Here we're looking for the biaxial strain in the (100) plane that gives PdSn4 (Ccce) a density of 7.878 g/cm³, within 0.009 g/cm³. The calculations are done with PET-OMat-S in UPET 0.3.1. We can only run it at -2.25, -1.5, -0.75 and 0 %, so those are the settings to pick from.

Starting at 0 %, we get 7.749 g/cm³. So far the result is too low. The physics helps here: stretching a crystal usually lowers its density. Following that, we pick -0.75 %, which comes out at 7.816 g/cm³. The linear estimate from the last two runs puts the target at about -1.44 %. At -1.5 %, the nearest option, we get 7.875 g/cm³. That lands inside the tolerance around the target of 7.878 g/cm³, so we stop.